Using HSE06 in VASP, candidates from 11 films that contain hafnium are calculated one after another until one has an ionisation energy of 6.8 eV, within 0.1 eV. Structures were relaxed beforehand with PBEsol.

The band gap of each candidate, known from earlier calculations:

| candidate | crystal structure | film | band gap (eV) |
|---|---|---|---|
| HfSiO4(110) | I4_1/amd | 9.3 Å | 6.11 |
| ZrHfO4(010) | P2_1/m | 7.1 Å | 5.11 |
| HfWO4(001) | P2_1 | 10.3 Å | 0.20 |
| RbHfAgTe3(010) | P2_1/m | 12.5 Å | 1.62 |
| HfO2(001) | rutile | 6.4 Å | 5.73 |
| HfPtSn2Te8(110) | – | 11 Å, Hf at the surface | 0.54 |
| HfNb2O6(001) | P4_2/mnm | 4.5 Å | 2.99 |
| Hf3S2O4(001) | – | 8 Å, S at the surface | 2.64 |
| HfPtGe(110) | half-Heusler | 10.8 Å | 0.33 |
| ZrHfS4(010) | P2_1/m | 3.8 Å | 2.74 |
| ThHfAg2P2O2(100) | – | 8 Å, Hf at the surface | 0.81 |

Earlier results for films that contain hafnium show that those with a larger band gap mostly have a higher ionisation energy. This guides the choice here.

Calculated first, HfPtGe(110) has an ionisation energy of 4.5 eV. Below the target. A larger band gap is tried with HfNb2O6(001) (2.99 eV), which gives 5.6 eV. Joining the last two results by a straight line points to a band gap of about 5.89 eV. Among the rest, HfO2(001), at 5.73 eV, is closest. Its result is 7.6 eV. A linear estimate gives a band gap of about 4.63 eV. The closest remaining candidate is ZrHfO4(010), at 5.11 eV, with 6.9 eV. This is the crystal the search was for, and no further candidate is checked.